At which share of N replaced by As does the lattice parameter a of InN (zinc blende) come to 5.8188 Å, within 0.0600 Å? The search answers this with r2SCAN calculations in VASP. Calculations are available only at 0, 25, 50, 75 and 100 %.

A first calculation at 0 % yields 5.0042 Å.

The first run used an extreme setting. Its value was too low. Only settings on one side remain. The next run uses 50 %. It gives 5.5489 Å.

A linear estimate gives about 75 %. The run is made at 75 %, as close as the settings allow. The result is 5.8259 Å.

This value is close enough to the target. The search is complete.